The goal is a crystal with a band gap of 1.7 eV, within 0.2 eV. The candidates are 12 crystals of space group C2/m. We compute them one after another with HSEsol in VASP. The geometries come from an earlier relaxation with r2SCAN.

The mean atomic mass is already known for every candidate, as listed below.

```
candidate,mean atomic mass (u)
Sc5GaN6,32
ZrPtSn2Se8,96
ZrPtSn2Te8,129
Na2MnO3,25
Ge3Te2Se,92
ZrPtSn2S8,65
V3MoO8,31
MgV2O6,25
HfTi3O8,38
MnH4Br2O2,28
Na2TaO3,46
TiPt2SnS8,68
```

Previous results on crystals of space group C2/m indicate that the band gap is mostly smaller where the mean atomic mass is higher. The search relies on this trend. We start with TiPt2SnS8, which gives 1.1 eV. The value lies below the target, so we move to a lower mean atomic mass. Na2TaO3 has 46 u and gives 1.7 eV. With this result inside the tolerance, the search identifies this crystal and stops.